Which biaxial strain in the (010) plane gives CoNi2Pd (Pmm2) a volume per atom of 11.75 Å³, to within 0.03 Å³? We find out by calculating with PBEsol in VASP. The runs are limited to -2.4, -1.2, 0, +1.2 and +2.4 %, and nothing in between.

We begin with 0 %, which gives 11.61 Å³. Right now we are too low. Here the physics helps: stretching a crystal usually gives it more volume. That points us to +2.4 %, which gives 11.94 Å³.

A straight line through the last two runs hits the target at about +1.0 %. The nearest setting we can use is +1.2 %, and it gives 11.77 Å³. That is within the tolerance, so we stop here after three runs.